At which biaxial strain in the (001) plane does the maximum atomic spin moment of Ba2NbFeO6 (Amm2) come to 3.565 μB, within 0.003 μB? We answer this with PBE calculations in GPAW 26.7.0. Calculations are available only at -1.6, -0.8, 0, +0.8 and +1.6 %.

The calculation at 0 %, the starting point, gives 3.542 μB. A single run leaves the direction open, and the value is below the target. We therefore calculate at +1.6 % as well and obtain 3.565 μB. This result lies within the tolerance, which ends the search after two runs.